The ionisation energy of KCdSb (P4/nmm) should come to 3.259 eV, give or take 0.005 eV. We vary the thickness of a film with (100) faces and compute the ionisation energy with PBEsol in VASP. The available settings are 4.8, 9.6, 14.4 and 19.2 Å. No other settings can be run.

At 9.6 Å, the first run gives 3.224 eV. That is too low. We need a second point to see the trend and choose 19.2 Å. The result is 3.258 eV. The result meets the tolerance. We stop here.